At what biaxial strain in the (001) plane does the mean nearest-neighbour distance of ZnAg6Si (Pmm2) come to 2.8046 Å, within 0.0010 Å? I answered this with PBE calculations in the unnamed plane-wave code. In practice, runs were possible at the following settings and no others: 0, +0.75, +1.5 and +2.25 %.

Starting at 0 % gives a value of 2.7838 Å. It is known that stretching a crystal usually moves its atoms apart. As the result up to this point was too low, this pointed towards +1.5 %, which gave 2.7971 Å.

A linear estimate from the last two runs puts the target at roughly +2.35 %, so the next run was at +2.25 %, the closest setting available. It gives 2.8039 Å. As this falls within the tolerance, no further runs were needed.